The task: among 12 zinc-doped crystals that contain silicon, find one with a change in volume per atom of 1.061 %, give or take 0.100 %. Each candidate is calculated separately with PBE, using the unnamed code.

We start from the distance to the site's neighbours of the candidates, which earlier calculations provide:

| candidate | crystal structure | defect | mean distance to neighbours (Å) |
|---|---|---|---|
| Y2AlSi2 | Immm | Zn-doped, cell of 35 atoms | 2.5446 |
| Pd2SiGe | Pmc2_1 | Zn-doped, cell of 32 atoms | 2.7105 |
| AlCo4SiO8 | F-43m | Zn-doped, cell of 28 atoms | 2.1036 |
| PtSi | Pnma | Zn-doped, cell of 32 atoms | 2.6847 |
| Ni3PtSi2Ge2 | Amm2 | Zn-doped, cell of 32 atoms | 2.6953 |
| CaSiGe | R3m | Zn-doped, cell of 36 atoms | 2.5171 |
| Co3RuSi4 | R3 | Zn-doped, cell of 32 atoms | 2.6381 |
| Pt2SiGe | Pmc2_1 | Zn-doped, cell of 32 atoms | 2.7458 |
| LaCu2Si2 | I4/mmm | Zn-doped, cell of 25 atoms | 2.5020 |
| CoSi2 | fluorite | Zn-doped, cell of 24 atoms | 2.4720 |
| Pd4Pt2Si2Ge | Amm2 | Zn-doped, cell of 36 atoms | 2.6187 |
| CoNi4Si10 | Immm | Zn-doped, cell of 30 atoms | 2.4832 |

To choose the next candidate, we use a trend from earlier results for zinc-doped crystals that contain silicon: where the distance to the site's neighbours is larger, the change in volume per atom is mostly smaller. As a first try we take Zn-doped CoNi4Si10. The calculated change in volume per atom is 3.119 %. Too high a result points to a larger distance to the site's neighbours, and Zn-doped Pt2SiGe, at 2.7458 Å, is calculated next, yielding -0.147 %. Using a linear estimate through the last two points, we aim for a distance to the site's neighbours of about 2.6487 Å. That leads us to Zn-doped Co3RuSi4, with 2.6381 Å, and the result is 1.086 %. The result is close enough, so the search can stop here with this crystal.